# Biaxial strain in the (100) plane required for a chosen mean nearest-neighbour distance in Mg4Si2GeSnO12 (P1)

We looked for the biaxial strain in the (100) plane that brings the mean nearest-neighbour distance of Mg4Si2GeSnO12 (P1) to 1.7882 Å (tolerance 0.0005 Å), calculating with SevenNet-l3i5 in SevenNet 0.13.0. We can carry out calculations at -1, 0, +1 and +2 %, and at no other settings.

At 0 % the result is 1.7846 Å. So far the result is too low, and stretching a crystal usually moves its atoms apart. That points to +1 %, which gives 1.7879 Å. This is close enough to 1.7882 Å, and the search ends after two runs.